Finding a crystal with a target formation energy among crystals of three elements

Here the search is over 9 crystals of three elements for a formation energy of -0.81 eV/atom, allowing 0.08 eV/atom. The calculations are done one at a time with PBEsol in VASP 6.6.1.

Each candidate's mean atomic mass is known beforehand and shown below.

| candidate | structure | mean atomic mass (u) |
|---|---|---|
| Ti3Cd2O8 | R-3m | 38.2 |
| Cr5P4I4 | P3m1 | 68.6 |
| MgPbSe2 | P6_3mc | 97.4 |
| Sc2AlN3 | R3 | 26.5 |
| LiInO2 | P4/mmm | 38.4 |
| ZnCu2O3 | P-3m1 | 40.1 |
| MgMnO3 | I4/mcm | 25.4 |
| BPO4 | P1 | 17.6 |
| GaAlAs2 | Pmn2_1 | 61.6 |

To choose the next candidate, it helps that for crystals of three elements a higher mean atomic mass has mostly gone with a higher formation energy in earlier results.

First up is Cr5P4I4, and its formation energy is -0.13 eV/atom. This is too high. Going to a lower mean atomic mass leads to ZnCu2O3, at 40.1 u, which gives -0.76 eV/atom. So this is the one, and the search ends after two runs.